The density of Te (P3_221) should come to 6.73 g/cm³, within 0.01 g/cm³. Runs with PBEsol in GPAW 26.7.0 search for the strain along [1-100] under uniaxial stress that gives it. We can run at -1.6, -0.8, 0, +0.8 and +1.6 % only.

Starting at 0 % gives 6.68 g/cm³. Stretching a crystal usually lowers its density. With the current value too low, the next setting is -0.8 %, which yields 6.71 g/cm³. A straight line through the two latest runs hits the target at about -1.33 %. At -1.6 %, the nearest available setting, the result is 6.73 g/cm³. With this result inside the tolerance, the search is complete.

For reference, here are all runs described above, in the order they were made:

```
strain (%)  density (g/cm³)
0                      6.68
-0.8                   6.71
-1.6                   6.73
```